Finding the pressure that gives InN (rock salt) a target lattice parameter a

We ask at which pressure the lattice parameter a of InN (rock salt) reaches 4.6835 Å, within 0.0050 Å, and answer with SevenNet-0 calculations in SevenNet 0.13.0. Runs are available at 0, 3, 6 and 12 GPa and at no other setting.

At 0 GPa, the first calculation yields 4.7109 Å.

The value so far is too high. Since pressure usually shortens the lattice parameters, the search moves to 3 GPa, which gives 4.6832 Å.

The result lies within the tolerance, which ends the search after two runs.

Exactly 4.6835 Å would follow, by interpolation between the runs, at about 2.97 GPa.